# Search over share of Na replaced by K for a target lattice parameter a of Na2Se (antifluorite)

Calculations with PET-OMAD-S in UPET 0.3.1 are used to find the share of Na replaced by K at which the lattice parameter a of Na2Se (antifluorite) comes to 6.81 Å, within 0.04 Å. Calculations can be carried out only at the following settings: 0, 12.5, 50, 87.5 and 100 %.

A first run was made at 87.5 %, giving 7.52 Å.

The result is too high. Since one run does not show which way to go, a second run was made at 12.5 %, giving 6.90 Å.

A straight line through the last two runs reaches the target at about 2 %. The nearest available setting, 0 %, was run next and gave 6.78 Å.

The value is accepted, since it falls within the tolerance of the target. The search ends after three runs.